The question: at which pressure does the lattice parameter a of FeNi3 (Cu3Au type) reach 3.4485 Å, within 0.0020 Å? We answer it with EAM calculations in LAMMPS. Runs are possible only at 0, 2.5, 5 and 7.5 GPa.

We start at 5 GPa. The result is 3.4433 Å. The value so far is too low. Since pressure usually shortens the lattice parameters, the next setting is 0 GPa. It gives 3.4613 Å. A straight line through the last two runs reaches the target at about 3.6 GPa. The nearest available setting is 2.5 GPa. It gives 3.4520 Å. Result: no setting works. 2.5 GPa and 5 GPa sit next to each other and bracket 3.4485 Å. Neither is close enough. The nearest is 2.5 GPa at 3.4520 Å. Interpolating linearly between them gives about 3.5 GPa.